Finding the pressure that gives NiAgAsCl (R3m) a wanted Fermi velocity

The question here is which pressure gives NiAgAsCl (R3m) a Fermi velocity of 2.863 ×10⁵ m/s, within 0.050 ×10⁵ m/s. We calculate the Fermi velocity with PBEsol, using SIESTA 5.4.2. Our runs are limited to the settings 0, 5, 10 and 20 GPa.

The search starts at 20 GPa, where the result is 3.970 ×10⁵ m/s. I start at one end of the range, and the result is too high. This leaves settings on one side only. With 5 GPa, the value becomes 3.158 ×10⁵ m/s. We fit a straight line to the last two runs and find the target at roughly -0.4 GPa. Running at 0 GPa, the nearest available setting, gives 2.871 ×10⁵ m/s. This lies within the tolerance of the target, so the search ends after three runs.